# Tuning the volume per atom of CuAgAs2S2 (Pmn2_1) by strain along [100] under uniaxial stress

The aim was to find the strain along [100] under uniaxial stress at which the volume per atom of CuAgAs2S2 (Pmn2_1) reached 20.602 Å³, within 0.006 Å³. This was done with PET-OMAD-S calculations in UPET. The calculations were restricted to the settings -1.5, -1, -0.5 and 0 %, and no other values were accessible.

The first value obtained, at 0 %, was 20.721 Å³.

At this stage the result was too high. It is known that stretching a crystal usually gives it more volume, so the search moved to -0.5 %. There the value was 20.683 Å³.

A straight line through the last two runs reached the target at about -1.57 %. The nearest available setting was -1.5 %, which gave 20.606 Å³.

That value was close enough to 20.602 Å³, and no further runs were made. In total the search took three runs.